Calculations with r2SCAN, run in the unnamed code, were set up to find the biaxial strain in the plane normal to [111] at which the pressure of Au (fcc) reached 1.0 GPa, give or take 0.1 GPa. Only a fixed set of settings was available for the simulations: -2.5, -2.08, -1.67, -1.25, -0.83 and -0.42 %.

The initial run was made at -2.5 % and gave 2.9 GPa. The value so far was too high. Since stretching a crystal lowers the pressure in it, the next run used -1.67 %, which gave 1.6 GPa. A straight line through the last two runs reached the target at about -1.29 %. The nearest available setting was -1.25 %, which gave 1.1 GPa. That settled it. The result lay within the tolerance, and three runs had been enough.

The following table gathers the runs described so far, from first to last.

<table>
<tr><th>strain (%)</th><th>pressure (GPa)</th></tr>
<tr><td>-2.5</td><td>2.9</td></tr>
<tr><td>-1.67</td><td>1.6</td></tr>
<tr><td>-1.25</td><td>1.1</td></tr>
</table>